Target: volume per atom of BN (zinc blende) equal to 5.993 Å³ ± 0.400 Å³, varying the share of N replaced by As. Method: r2SCAN, run in GPAW 26.7.0. Runs can be performed at 0, 25, 50, 75 and 100 %, and at no other setting.

The first run, at 75 %, gives 11.535 Å³. Result above target, direction unknown. Second run at 100 %: 13.706 Å³. A straight line through the two most recent runs puts the target at roughly 11 %. The next run uses 0 %, the closest possible setting, and yields 5.877 Å³. The tolerance is met, and no further runs are needed. The search took three runs.